Which of the crystals that contain cobalt has the Young's modulus we want

Finding which of the 12 crystals that contain cobalt has a Young's modulus of 124 GPa, within 2 GPa, meant calculating the candidates one after the other, which I did with EAM in LAMMPS 22 Jul 2025.

For each candidate, the mean nearest-neighbour distance is known from earlier calculations. Here they are:

| candidate | structure | mean nearest-neighbour distance (Å) |
|---|---|---|
| AlFe2Co3 | P-3m1 | 2.43 |
| Fe3CoNi4Pd4 | Pmm2 | 2.58 |
| TiTaCo2 | P4/mmm | 2.65 |
| Fe2CoPt | Cmmm | 2.56 |
| Fe2Co3Ni3 | Fmmm | 2.51 |
| CoNiPt | Imm2 | 2.53 |
| FeCo | CsCl type | 2.45 |
| CoNiCu | P3m1 | 2.50 |
| Co2PdPt | P4mm | 2.62 |
| Fe2Co3Ni3 | P-4m2 | 2.51 |
| Fe2Co3Pt3 | Fmmm | 2.58 |
| Fe2Co3Ni6Pt | Pm | 2.48 |

Since earlier results for crystals that contain cobalt show that a larger mean nearest-neighbour distance mostly comes with a lower Young's modulus, I let this guide the choice.

My first choice was Co2PdPt, and its Young's modulus turned out to be 178 GPa. Being too high, the result pointed to a crystal with a larger mean nearest-neighbour distance. That was TiTaCo2, at 2.65 Å, with a result of 123 GPa. That makes this crystal the one being looked for, and the search stops here.